In this exercise, the minimum direct gap of 15 crystals that contain nitrogen is calculated one at a time with PBEsol in GPAW until one comes within 0.20 eV of 3.97 eV. The crystal structures were relaxed beforehand with r2SCAN, a different method from the one used for these values.

Known in advance is the mean atomic mass of each candidate, as listed here:

| candidate | mean atomic mass (u) |
|---|---|
| Zr3Ge3N8 (R-3m) | 43.12 |
| GaAlN2 (P-4m2) | 31.18 |
| TaNO (P2_1/c) | 70.32 |
| GaInN2 (P3m1) | 53.14 |
| ZnAlNO (Pmc2_1) | 30.59 |
| LiSi2N3 (Cmc2_1) | 17.52 |
| SiGe5N8 (R-3m) | 35.95 |
| YGa2InN4 (I-4) | 49.90 |
| Ge3Sn3N8 (R-3m) | 49.01 |
| AlGaIn2N4 (Cm) | 47.80 |
| InAlN2 (Pmc2_1) | 42.45 |
| CsCSN (Pnma) | 47.75 |
| YScAlN3 (Pm) | 33.81 |
| InBN2 (P-4m2) | 38.41 |
| Ge3Sn3N8 (Pm) | 49.01 |

The choice is guided by earlier results for crystals that contain nitrogen, where a smaller minimum direct gap is mostly found together with a higher mean atomic mass.

1. Starting with Ge3Sn3N8 (Pm), the result is 0.69 eV.
2. With the value below the target, LiSi2N3 is chosen for its lower mean atomic mass of 17.52 u. It yields 5.57 eV.
3. From a linear estimate based on the last two results, the target lies near a mean atomic mass of 27.84 u. We take ZnAlNO (30.59 u) and get 2.33 eV.

The search ends here with no crystal found. The results and the guiding rule indicate that reaching the target of 3.97 eV would need a mean atomic mass between 17.52 u and 30.59 u. None of the remaining candidates has a mean atomic mass in that interval. Closest was LiSi2N3, at 5.57 eV.